# Finding the pressure that gives ZrPbSeO2 (P4/mmm) a target volume per atom

At which pressure does the volume per atom of ZrPbSeO2 (P4/mmm) reach 18.1 Å³, within 0.1 Å³? I answer this with PBEsol calculations in the unnamed code. My calculations cover 0, 3, 6 and 12 GPa and nothing else.

I start at 0 GPa, which gives 18.6 Å³. The value so far is too high. Since pressure lowers the volume per atom, I moved to 6 GPa, which gave 17.6 Å³. A linear estimate gives about 3.0 GPa. The nearest setting to that is 3 GPa, where the result is 18.1 Å³. That is close enough to the target of 18.1 Å³, and the search ends here.

I collect the runs from this section in the following table, in chronological order.

| pressure (GPa) | volume per atom (Å³) |
|---|---|
| 0 | 18.6 |
| 6 | 17.6 |
| 3 | 18.1 |